To find out which biaxial strain in the (110) plane brought the mean nearest-neighbour distance of AlAgSe2 (I-42d) to 2.494 Å (within 0.002 Å), I did a series of calculations in VASP with PBE. The set of settings open to calculation was -3, -1.5, 0, +1.5 and +3 %, and nothing else.

My first run was at 0 %. It gave 2.488 Å. The result so far was too low, and stretching a crystal usually moves its atoms apart. That pointed to +3 % as the next setting, which gave 2.501 Å.

Drawing a straight line through the last two results put the target at roughly +1.4 %, so I ran the closest available setting, +1.5 %. It gave 2.494 Å. Since that was close enough to 2.494 Å, no further runs were needed.